# Finding a crystal with a chosen band gap among crystals that contain gallium

The question is which of 14 crystals that contain gallium has a band gap of 2.3 eV, within 0.1 eV. The band gap is calculated for one candidate at a time with PBE+D3(BJ) in SIESTA 5.4.2. The crystal structures had been relaxed beforehand with PBE.

The following table lists each candidate with its mean atomic mass.

| candidate | structure | mean atomic mass (u) |
|---|---|---|
| Al3GaAs3P | R3m | 51 |
| Ga3AlAs4 | Cm | 67 |
| Al3Ga3As2N4 | Cm | 41 |
| Al2GaAsP2 | Imm2 | 43 |
| Ga2TeS2 | I4_1md | 66 |
| Ga4GeS8 | C2/m | 47 |
| Al2Ga3As5 | R3m | 64 |
| AlGa7N8 | P3m1 | 39 |
| GaAl3N4 | P6_3mc | 26 |
| Ga2S3 | Cc | 47 |
| Al2Ga3As4P | R3m | 59 |
| Al3Ga3AsP5 | P1 | 43 |
| GaInAs2 | R3m | 84 |
| Ga2O3 | R-3c | 37 |

This search draws on earlier results for crystals that contain gallium. In those, the band gap was mostly smaller when the mean atomic mass was higher. The next candidate is chosen accordingly. The first candidate is Al3GaAs3P. Its band gap comes out as 1.2 eV. The target is higher. Hence AlGa7N8 is tried, whose mean atomic mass is lower at 39 u. Its value is 2.0 eV. The last two results, joined by a straight line, suggest a mean atomic mass of about 34 u. Among those left, Ga2O3 (37 u) is closest, and it gives 2.3 eV. The crystal matches the target within the tolerance. No further candidates are needed.